Finding the biaxial strain in the (001) plane that gives Sn (diamond) the wanted strain normal to the plane

At what biaxial strain in the (001) plane does Sn (diamond) reach a strain normal to the plane of 1.5 %, within 0.3 %? To find out, I run calculations with PBE in VASP. Runs are possible only at the following settings: -3, -1.5, +1.5 and +3 %.

The first run, at +1.5 %, gives -1.5 %. So far the result is too low. It is known that a crystal that is stretched in a plane usually gets thinner across it. That points to -3 % as the next setting, and it gives 3.0 %. A linear estimate from the last two points puts the target near -1.5 %. I run at -1.5 %, the closest setting, and get 1.5 %. The target of 1.5 % is now met within the tolerance, so the search ends after three runs.